Choice of the biaxial strain in the (010) plane for a given density of SrNb2C2 (P2/m)

The aim is to find the biaxial strain in the (010) plane at which SrNb2C2 (P2/m) has a density of 5.89 g/cm³, to within 0.01 g/cm³. Calculations use PBEsol in Quantum ESPRESSO. Runs are possible only at -2, -1, 0, +1 and +2 %.

The first run, at 0 %, gives 5.81 g/cm³. The current result is too low. It is known that stretching a crystal usually lowers its density. This points to -1 %, which gives 5.89 g/cm³. The result meets the target of 5.89 g/cm³ within the tolerance. The search ends after two runs.